Calculations with PET-MAD-S 1.6 in UPET 0.3.1 were used to determine at which share of Ga replaced by Al the density of Ga5P4N (Imm2) came to 4.0 g/cm³, within 0.1 g/cm³. Runs were possible at 0, 20, 60, 80 and 100 % and at no intermediate or further settings.

At 80 %, the first run gave 2.9 g/cm³. The value lay below the target, but one run did not indicate the direction of change. A second run at 60 % gave 3.3 g/cm³.

Drawing a straight line through the last two results placed the target near 25 %. The closest setting available was 20 %, and it gave 4.1 g/cm³. Since this fell within the tolerance, the search stopped after three runs.